At what strain along [100] under uniaxial stress does the minimum direct gap of GaInO3 (Cmc2_1) come to 1.30 eV? A result within 0.01 eV is accepted, and each run is made with rVV10 in the unnamed code. Calculations can be carried out at the following settings only: -1.5, -0.75, 0, +0.75 and +1.5 %.

A starting value of 1.20 eV is obtained at +0.75 %. The value falls short of the target, but one run does not show which way to go. A further run at 0 % is made, and 1.23 eV is obtained.

From a linear estimate based on the last two results, the target should be reached near -1.75 %. The run is therefore made at -1.5 %, the closest setting available, and 1.30 eV is obtained. The result agrees with the target within the tolerance, so the search is stopped after three runs.